This search looks for the biaxial strain in the (001) plane at which the volume per atom of NaBr (rock salt) equals 25.516 Å³ within 0.070 Å³. Each run is an AM05 calculation in VASP 6.6.1. In this workflow I am limited to the settings -3.6, -2.4, -1.2 and 0 %.

At 0 %, the first calculation yields 26.993 Å³. At this point the result was too high. It is known that stretching a crystal usually gives it more volume, so the next run used -1.2 % and gave 26.493 Å³.

A straight line through the last two runs reaches the target at about -3.5 %. The nearest available setting is -3.6 %, which gives 25.525 Å³. With that, the target is met and no further runs are needed.

I collect all of the runs in the following table, in the order in which they were made.

| strain (%) | volume per atom (Å³) |
|---|---|
| 0 | 26.993 |
| -1.2 | 26.493 |
| -3.6 | 25.525 |